# Setting the ionisation energy of In2AsP (I-42d) through control of thickness of a film with (110) faces

For In2AsP (I-42d), the thickness of a film with (110) faces is sought at which the ionisation energy comes to 5.46 eV, with a tolerance of 0.01 eV. Each run uses r2SCAN as implemented in the unnamed plane-wave code. The available runs are restricted to the settings 4.3, 8.6, 12.9 and 17.2 Å.

The first run, at 8.6 Å, gives 5.30 eV. The result lies below the target. To establish the direction, a second calculation is carried out at 4.3 Å, which yields 5.46 eV. With this result the target of 5.46 eV is met within the tolerance, and the search ends.